Which share of Si replaced by As gives Si7Sn5 (Cm) a distance to the site's neighbours of 2.6902 Å? We accept any result within 0.0010 Å. To find out, we run SevenNet-l3i5 calculations in SevenNet 0.13.0. Keep in mind that only a few settings are available. They are 0, 4.76, 7.14 and 14.29 %.

We begin at 14.29 %. The first run gives 2.7091 Å. The first run sat at one end of the range of settings, and its result came out too high. That leaves settings on one side only. The next run, at 4.76 %, gives 2.6901 Å. This value lies within the tolerance. The search ends after two runs.